Which pressure gives LaRu3Si2 (P6/mmm) the wanted density

The goal is the pressure that brings the density of LaRu3Si2 (P6/mmm) to 8.45 g/cm³, with a tolerance of 0.03 g/cm³. The runs use CHGNet 0.3.0 in the chgnet package. The search is limited to the settings 0, 4, 8 and 12 GPa.

The first run, at 8 GPa, gives 8.50 g/cm³.

The current result is too high, and pressure raises the density. The next run therefore uses 4 GPa and yields 8.35 g/cm³. The search ends without a match. 4 GPa and 8 GPa are adjacent settings whose results enclose the target of 8.45 g/cm³, but neither lies within the tolerance. The best result comes from 8 GPa, which gives 8.50 g/cm³. Interpolating linearly, the target corresponds to about 6.7 GPa.